### Searching among crystals of space group P2_1/c for a given band gap

The question addressed here is which of 13 crystals of space group P2_1/c has a band gap of 2.62 eV, within 0.08 eV. The band gap is calculated with rVV10 in the unnamed code for one candidate at a time. The table below gives the volume per atom of the candidates, taken from earlier calculations.

```json
[
  {"candidate": "H3C4O", "volume per atom (Å³)": 9.9},
  {"candidate": "H4SeCN2", "volume per atom (Å³)": 12.7},
  {"candidate": "ZnPb2H6", "volume per atom (Å³)": 15.2},
  {"candidate": "H4C5", "volume per atom (Å³)": 9.2},
  {"candidate": "SiS2", "volume per atom (Å³)": 23.1},
  {"candidate": "ZnH10C10N2F4", "volume per atom (Å³)": 9.6},
  {"candidate": "CaH6C2", "volume per atom (Å³)": 9.2},
  {"candidate": "ZnSi2H6", "volume per atom (Å³)": 13.2},
  {"candidate": "C5Br4", "volume per atom (Å³)": 21.0},
  {"candidate": "H2C3S2", "volume per atom (Å³)": 13.6},
  {"candidate": "PdSeS", "volume per atom (Å³)": 21.3},
  {"candidate": "H3SeC4", "volume per atom (Å³)": 12.0},
  {"candidate": "SnH20Se2C8Cl4", "volume per atom (Å³)": 11.7}
]
```

Earlier results for crystals of space group P2_1/c show that those with a larger volume per atom mostly have a smaller band gap, and this trend guides the choice of candidates.

1. For the first candidate, CaH6C2, the result is 3.12 eV.
2. The result lies above the target, so the next candidate should have a larger volume per atom. This is SnH20Se2C8Cl4, whose volume per atom is 11.7 Å³, and it yields 2.24 eV.
3. Drawing a straight line through the two most recent results places the target near a volume per atom of 10.6 Å³, so H3C4O, the closest of those left at 9.9 Å³, is calculated next and yields 2.64 eV.

This is accordingly the crystal that the search set out to find.